Calculations with PBEsol in CP2K 2026.2 are used to find the biaxial strain in the (001) plane at which Ca2ZnO3 (Immm) attains a minimum direct gap of 2.4 eV, to within 0.1 eV. Calculations are available only at the settings 0, +1.2, +2.4 and +3.6 %.

The search begins at 0 %, where the result is 2.9 eV. The value from the first run, made at the end of the available range, is too high. The search accordingly moves to the settings that remain on one side, beginning with +2.4 %, which gives 2.6 eV.

The last two runs, joined by a straight line, point to roughly +4.0 %. At +3.6 %, the closest setting that can be used, the result is 2.4 eV. This is within the tolerance, and the search ends after three runs.